### Finding the share of Ge replaced by Si that gives Ge3N4 (I-43d) a chosen density

For Ge3N4 (I-43d), we search for the share of Ge replaced by Si that gives a density of 5.55 g/cm³ within 0.10 g/cm³. The calculations use PBE in VASP 6.6.1. Only the settings 0, 16.7, 50, 83.3 and 100 % are open to calculation.

The first run, at 16.7 %, gives 5.29 g/cm³.

The value is too low. With only one run we cannot tell the direction, so we try 0 % as well and obtain 5.60 g/cm³.

This lies within the tolerance of the target, so the search ends.